This exercise looks for a maximum zone-centre phonon frequency without LO shift of 690 cm⁻¹, within 50 cm⁻¹, among 9 crystals of space group I4/mmm that contain carbon. Candidates are run one after the other with r2SCAN in VASP 6.6.1.

Known values of the volume per atom from earlier calculations are given for all candidates in the table below.

```
candidate  volume per atom (Å³)
Sc2BC2                     11.9
CaC2                       16.0
Hf2TiC3                    11.8
Cu2CN2                     12.2
LaC2                       17.1
LuC2                       12.8
Hf2WC3                     11.6
SrC2                       19.1
YC2                        13.9
```

For crystals of space group I4/mmm that contain carbon, earlier results link a larger volume per atom to a higher maximum zone-centre phonon frequency without LO shift in most cases. The choice of candidates follows this rule. The first candidate is LaC2. Its maximum zone-centre phonon frequency without LO shift comes out as 1687 cm⁻¹. This is too high, so the next candidate has a smaller volume per atom: Hf2WC3, with 11.6 Å³. It gives 695 cm⁻¹. Hf2WC3 reaches 695 cm⁻¹, close enough to 690 cm⁻¹, after two runs.